Matching a required net spin moment per atom within a set of crystals of space group P2/m

Search over 13 crystals of space group P2/m for a net spin moment per atom of 0.24 μB, to within 0.06 μB. Calculations: PBE in the unnamed plane-wave code, one crystal at a time. Table of volumes per atom for the candidates, taken from earlier calculations:

| candidate | volume per atom (Å³) |
|---|---|
| Pt3RhO8 | 10.956 |
| CoCu | 11.446 |
| Ni3Cu3Ir2 | 12.436 |
| NaCr2S4 | 20.096 |
| Mn3FeSb4 | 19.607 |
| Fe2NiPt | 12.786 |
| MnFeB8 | 7.216 |
| TiCrMo2N4 | 9.680 |
| Fe3CoNi8 | 11.117 |
| LiCo2O4 | 9.519 |
| Hf2TiVN4 | 10.611 |
| AlCuSb4O12 | 11.785 |
| Zr2TiCrN4 | 10.655 |

In earlier results for crystals of space group P2/m, a larger net spin moment per atom was mostly found together with a larger volume per atom. This steers the choice. For Hf2TiVN4, taken first, the calculated net spin moment per atom is 0.00 μB. Too low, so next a crystal with a larger volume per atom: AlCuSb4O12 (volume per atom 11.785 Å³), which gives 0.01 μB. Since the last result is too low, tried Fe2NiPt (a larger volume per atom, 12.786 Å³) and got 1.61 μB. Going to a smaller volume per atom because the value is too high: Ni3Cu3Ir2, volume per atom 12.436 Å³, result 0.24 μB. This is the crystal sought (target 0.24 μB). Search stopped after four runs.